The aim of this part of the work was to locate the strain along [11-20] under uniaxial stress for which the transverse strain of ZrHfN2 (P-3m1) equals −0.312 % within a tolerance of 0.030 %. The calculations were carried out with LDA in VASP. Since runs are possible only at -1.5, -0.75, +0.75 and +1.5 %, the answer is restricted to these values.

An initial calculation at +0.75 % yields −0.162 %. It is known that a crystal that is stretched in one direction usually shrinks across it. As the current result was too high, this pointed to +1.5 % as the next setting, and the run there gave −0.320 %. This value lies within the tolerance, so the search was complete after two runs.